The question was which of 10 crystals of space group P6_3/mmc has a band gap of 3.9 eV, within 0.2 eV. We calculated the band gap for one candidate at a time with HSE06 in VASP 6.6.1.

Earlier calculations had given the mean nearest-neighbour distance for every candidate, as shown in the following table.

```json
[
  {"candidate": "AlAgO2", "mean nearest-neighbour distance (Å)": 1.9661},
  {"candidate": "MgWN2", "mean nearest-neighbour distance (Å)": 2.1222},
  {"candidate": "LaAgO2", "mean nearest-neighbour distance (Å)": 2.1422},
  {"candidate": "SnO2", "mean nearest-neighbour distance (Å)": 1.9062},
  {"candidate": "InAgO2", "mean nearest-neighbour distance (Å)": 2.1083},
  {"candidate": "Ge", "mean nearest-neighbour distance (Å)": 2.4550},
  {"candidate": "TiO2", "mean nearest-neighbour distance (Å)": 1.8010},
  {"candidate": "NaBeBi", "mean nearest-neighbour distance (Å)": 2.7725},
  {"candidate": "NaBeAs", "mean nearest-neighbour distance (Å)": 2.5101},
  {"candidate": "Cu", "mean nearest-neighbour distance (Å)": 2.5651}
]
```

Among crystals of space group P6_3/mmc, a larger mean nearest-neighbour distance had mostly gone with a smaller band gap in earlier results, and we chose candidates accordingly.

We started with Ge, which gave 0.4 eV. Too low. The next candidate, TiO2, had a smaller mean nearest-neighbour distance of 1.8010 Å and came out at 5.0 eV. From a linear estimate through the last two results, the target lay near a mean nearest-neighbour distance of 1.9574 Å. Of the candidates left, AlAgO2 came closest with 1.9661 Å. It gave 2.9 eV. A straight line through the last two results put the target at a mean nearest-neighbour distance of about 1.8875 Å. The nearest remaining candidate was SnO2 (1.9062 Å), which gave 3.6 eV. No crystal was found. The rule used for the search, together with the results up to that point, placed the required mean nearest-neighbour distance between 1.8010 Å and 1.9062 Å. None of the remaining candidates had a value there. Of the crystals computed, SnO2 came closest, with 3.6 eV.